### Finding the right biaxial strain in the (001) plane for a target volume per atom of ZnNi (P4/mmm)

Using PET-OMat-S in UPET 0.3.1, we search for the biaxial strain in the (001) plane that gives ZnNi (P4/mmm) a volume per atom of 12.118 Å³, within a tolerance of 0.005 Å³. Only the settings 0, +1, +2 and +3 % can actually be computed here.

The first run, at +1 %, gives 12.058 Å³. We are too low at the moment. Recall that stretching a crystal usually gives it more volume. Following that, we try +3 % next, which gives 12.119 Å³.

That meets the target, so we stop after two runs. If we interpolate between the runs, the value hits 12.118 Å³ exactly at roughly +2.97 %.